# Finding the pressure that gives Si7Ge (Cm) a chosen change in volume per atom

Suppose we need the change in volume per atom of Si7Ge (Cm) to be -1.5 %, to within 0.1 %. At which pressure does that happen? Calculations with Tersoff in LAMMPS can tell us. You cannot pick any value you like here. Runs are possible at 0.5, 1, 1.5 and 2 GPa, and at no other settings.

As a first run, we take 1 GPa. This gives -1.0 %.

That is too high. With only one run, we do not yet know which way to go, so a second run is made at 1.5 GPa. It gives -1.5 %.

Here the result matches the target of -1.5 % within the tolerance, and the search ends.